### The elastic constant C11 of crystals of space group Fm-3m that contain hydrogen and the search for a match

Calculations with MACE-MPA-0, run in MACE 0.3.16, are used here to find which of 10 crystals of space group Fm-3m that contain hydrogen has an elastic constant C11 of 38.5 GPa, within a tolerance of 3.0 GPa, testing one candidate at a time. The table below gives the mean nearest-neighbour distance for each candidate, taken from earlier calculations.

| candidate | mean nearest-neighbour distance (Å) |
|---|---|
| Cs2KScH6 | 2.343 |
| FePb2H6 | 1.834 |
| K2PtH6 | 1.931 |
| Rb2PtH6 | 1.963 |
| Ca2RuH6 | 1.905 |
| Ca2OsH6 | 1.916 |
| Na2PtH6 | 1.863 |
| Cs2ScInH6 | 2.331 |
| Cs2PtH6 | 2.007 |
| Ca2FeH6 | 1.791 |

In earlier results for crystals of space group Fm-3m that contain hydrogen, the mean nearest-neighbour distance and the elastic constant C11 have mostly moved in opposite directions, so that a larger mean nearest-neighbour distance meant a lower elastic constant C11. The search follows this trend. For FePb2H6, tried first, the elastic constant C11 is 85.9 GPa. To bring the value down toward the target, we take Cs2PtH6, with a larger mean nearest-neighbour distance of 2.007 Å. Its result is 29.2 GPa. Following a straight line through the latest pair of results gives a mean nearest-neighbour distance of about 1.979 Å. At 1.963 Å, Rb2PtH6 is the closest candidate left, and it gives 32.4 GPa. A straight line through the last two results puts the target at a mean nearest-neighbour distance of about 1.879 Å. Of the candidates left, Na2PtH6 comes nearest (1.863 Å), and it gives 56.5 GPa. Joining the last two results with a straight line points to a mean nearest-neighbour distance near 1.938 Å. The closest remaining candidate is K2PtH6, at 1.931 Å, which yields 36.9 GPa. With this, the target of 38.5 GPa is met within the tolerance, and the search among the crystals is over.